Which of 13 crystals of space group I4/mmm has a maximum atomic spin moment of 0.88 μB, within 0.20 μB? The maximum atomic spin moment is calculated for one candidate at a time with PBE+U in VASP. Values of the volume per atom, known from earlier calculations, are listed for all candidates below.

\begin{tabular}{lr}
\hline
candidate & volume per atom (Å³) \\
\hline
Mg6VO8 & 10.2 \\
Eu2Ga10Ni & 19.7 \\
Ba2CrRuO6 & 13.1 \\
Sr2Tl2NiO6 & 15.2 \\
CsRb2Ni2F7 & 16.4 \\
Rb2KVF6 & 18.6 \\
EuCo4Rh4Ir4 & 15.3 \\
Na3Ni2F7 & 13.0 \\
Sr5Mn2SbO10 & 14.5 \\
Eu2NiHg10 & 26.6 \\
Ba2SrCr2O6 & 15.2 \\
Li2Gd2Ga8Fe & 18.1 \\
NiPb2AsO6 & 12.1 \\
\hline
\end{tabular}

In earlier results for crystals of space group I4/mmm, the volume per atom and the maximum atomic spin moment mostly rise together, so that a larger volume per atom tends to accompany a larger maximum atomic spin moment. This informs the choice of candidate.

The first result, for Na3Ni2F7, is 1.82 μB.

The result is too high, so a crystal with a smaller volume per atom is taken next: NiPb2AsO6, with a volume per atom of 12.1 Å³. It gives 1.80 μB.

Being too high, the last result points to a smaller volume per atom. Mg6VO8, with 10.2 Å³, is calculated next and gives 0.98 μB.

This is the crystal that was sought, and the search ends here.